The task is to pick, from 11 sheets that contain sulfur, a crystal whose electron affinity is 3.877 eV, give or take 0.060 eV. Each candidate is calculated in turn with r2SCAN+D3(BJ), using the unnamed plane-wave code.

Earlier calculations give us the band gap of every candidate. These values are collected in the following table.

| candidate | form | band gap (eV) |
|---|---|---|
| Hf2TiSe4S2 | 2 layers | 0.42 |
| WMoSe2S2 | 5 layers | 1.03 |
| ZrHfTeS3 | single layer | 0.17 |
| ZrHfS4 | 3 layers | 1.45 |
| WSeS | single layer | 1.83 |
| Ga2SeS | single layer | 2.61 |
| Hf2SeS3 | 2 layers | 1.23 |
| InS | 3 layers | 1.54 |
| Bi2S2O | 2 layers | 0.90 |
| Cu2WS4 | 4 layers | 1.59 |
| GaS | 4 layers | 2.09 |

When we choose among the candidates, a pattern from earlier results helps. In sheets that contain sulfur, those with a larger band gap mostly have a smaller electron affinity.

The first candidate is Bi2S2O. Its electron affinity comes out as 4.191 eV.

To bring the value down, a crystal with a larger band gap is needed. Hf2SeS3, with a band gap of 1.23 eV, gives 5.108 eV.

Here the rule of thumb fails: Hf2SeS3 takes us away from the target. The band gap is a useful guide, but not the only thing that counts. We go on to the next step. Since the value exceeds the target, the next candidate should have a larger band gap. The calculation for Ga2SeS, whose band gap is 2.61 eV, gives 3.619 eV.

The last two results define a straight line, and that line meets the target at a band gap of about 2.37 eV. Of the remaining candidates, GaS, with 2.09 eV, is the best match. It gives 3.855 eV.

This matches the target of 3.877 eV, so this crystal is the one we were looking for. The search took four runs.